In this exercise we ask at which biaxial strain in the (001) plane the strain normal to the plane of CuAuSn8 (C222) reaches -0.33 %, within 0.08 %. We answer it with PBE calculations in VASP. Only the settings -1, -0.5, +0.5 and +1 % are open to us, so we work with these.

Run one is at -1 % and yields 0.84 %.

With the result too high, we use a piece of physics: a crystal that is stretched in a plane usually gets thinner across it. That puts the next setting at +0.5 %, and the calculation gives -0.35 %.

That is close enough to the target of -0.33 %, and we can stop.